The question is at which biaxial strain in the (010) plane the minimum direct gap of Sc3AlN4 (Pm) reaches 2.83 eV, within 0.01 eV. I answered it with calculations using HSE06 in VASP. Structures came from an earlier relaxation with PBE. Settings other than -3, -2, -1 and 0 % could not be run, so only those values are covered.

At −2 %, the first calculation comes out at 2.69 eV. That is too low, and one run doesn't show which way to go, so the second run is at −1 %. It gives 2.77 eV. The last two results, joined by a straight line, hit the target at roughly −0.2 %. So next is 0 %, giving 2.83 eV. Close enough: the result is within tolerance, and three runs were needed in total.

Here are all the runs described above, in the order I made them:

```
strain (%),minimum direct gap (eV)
-2,2.69
-1,2.77
0,2.83
```